## Finding a crystal with a given density among crystals that contain oxygen

The task is to pick, from 12 crystals that contain oxygen, one with a density of 6.710 g/cm³, allowing 0.100 g/cm³ either way. The density of each candidate is calculated with MACE-MPA-0 in MACE 0.3.16, one at a time.

We do not need to calculate the mean atomic mass, because it is already known for all candidates, and the table lists it.

\begin{tabular}{lr}
\hline
candidate & mean atomic mass (u) \\
\hline
Mg2ZnHgO4 (P4/mmm) & 47 \\
HfTiN2O (Cm) & 54 \\
GaIn2Cu3O6 (C2/m) & 49 \\
BaZrGa2O6 (R32) & 46 \\
Na2SnSbCO7 (P2\_1/m) & 34 \\
Sr2ZnOsO6 (Fm-3m) & 53 \\
CsLaNb2O7 (P4/mmm) & 52 \\
Al2O3 (R3m) & 20 \\
HfSi2CO8 (P3) & 31 \\
RbAsO3 (cubic perovskite) & 42 \\
HfAl2GeO6 (P4/mmm) & 40 \\
NaLiNbO2 (P3m1) & 31 \\
\hline
\end{tabular}

For crystals that contain oxygen, earlier results show that the mean atomic mass and the density mostly rise together, so that a higher mean atomic mass goes with a higher density. We used this trend to pick the next candidate.

Our first choice is NaLiNbO2, with a calculated density of 3.865 g/cm³.

We need to bring the value up, so the next crystal should have a higher mean atomic mass. We pick GaIn2Cu3O6 (49 u) and get 6.063 g/cm³.

If the result changes linearly with the mean atomic mass through the last two points, the target lies at about 54 u. We therefore take HfTiN2O, whose mean atomic mass of 54 u is the closest left, and get 8.108 g/cm³.

A straight line through the last two results puts the target at a mean atomic mass of about 51 u. Of the candidates left, CsLaNb2O7 comes nearest, with 52 u, and it gives 5.292 g/cm³.

That lies below the target, so we move to Sr2ZnOsO6, which has a higher mean atomic mass of 53 u. The calculation gives 6.766 g/cm³.

This crystal fulfils the target of 6.710 g/cm³. It is the one we were looking for, found after five runs.